For Li2O (antifluorite), we look for the shear strain between [001] and [110] at which the maximum zone-centre phonon frequency without LO shift comes to 571.7 cm⁻¹ within 0.6 cm⁻¹. All runs use r2SCAN+D3(BJ) and are done in the unnamed code. Runs can be done at 0, +2.25, +4.5 and +6.75 %, but not at any setting in between or beyond.

The search begins at +6.75 %, with a result of 575.7 cm⁻¹. The value from the first run, taken at one end of the settings, is too high. Settings on one side are all that is left to try. Next comes +2.25 %, giving 567.7 cm⁻¹. From a straight line through the two latest results, the target should be reached at about +4.5 %. Running at +4.5 %, the nearest option, gives 571.5 cm⁻¹. This result is close enough, so no further runs are needed.